I looked for the biaxial strain in the (001) plane at which Al2Ga2GeO8 (Cm) has a band gap of 2.45 eV, allowing 0.01 eV either way, using PBE in CP2K 2026.2. Please keep in mind that the runs are restricted to -0.8, 0, +0.8 and +1.6 %.

At 0 %, the first calculation gave 2.64 eV.

This value is too high. As one run does not show which way to go, I tried -0.8 % next, which gave 2.73 eV.

Drawing a straight line through the last two results, one arrives at about +1.69 %. The closest setting available is +1.6 %, and it gave 2.45 eV.

With this result the target is met within the tolerance, after three runs.

All runs referred to so far appear in the table below, in the sequence in which they were performed.

| strain (%) | band gap (eV) |
|---|---|
| 0 | 2.64 |
| -0.8 | 2.73 |
| 1.6 | 2.45 |